At which strain along [010] under uniaxial stress does the density of MnFeNi (Cm) reach 8.446 g/cm³, within 0.008 g/cm³? This was determined by PBE calculations in VASP 6.6.1. The available settings are limited to -1.5, -0.75, 0, +0.75 and +1.5 %.

At 0 %, the initial calculation yields 8.522 g/cm³. The result up to this point is too high. Given that stretching a crystal usually lowers its density, the setting +1.5 % is taken next, and it gives 8.444 g/cm³. The tolerance is satisfied with this run, which concludes the search after two runs. If the results are interpolated, the exact value of 8.446 g/cm³ is expected at about +1.462 %.